Target: a mean nearest-neighbour distance of 3.03 Å, within 0.02 Å. The candidates are 13 crystals that contain mercury. Their mean nearest-neighbour distance is calculated one by one with PBEsol in VASP.

Known values of the mean atomic mass for the candidates are these.

```
candidate,structure,mean atomic mass (u)
K4HgP2,R-3m,60
Cd4Hg2Te3Se3,P3m1,123
ZnCdHg4Te6,C2,145
Zn3HgSe4,P3m1,89
Zn3HgSe4,P-4m2,89
Hg4Sb,R-3m,185
CdHg3S4,P-43m,105
LaZnHg2,Heusler,151
CdHgSeS,R3m,106
Hg2BiSbAs2,Pc,147
La2HgSi2Pb,Imm2,124
Zn3CdHg4Te8,Cm,133
CdHgAs2P2,C2,87
```

Earlier results for crystals that contain mercury show a trend. Those with a higher mean atomic mass mostly have a larger mean nearest-neighbour distance. This guides the choice. The rule applies only to crystals that contain mercury.

The first candidate is CdHgSeS. Its mean nearest-neighbour distance comes out at 2.56 Å. The result is too low. Next comes Hg4Sb, with a higher mean atomic mass of 185 u. Its value is 3.04 Å. Hg4Sb gives 3.04 Å. That meets the target of 3.03 Å. The search took two runs.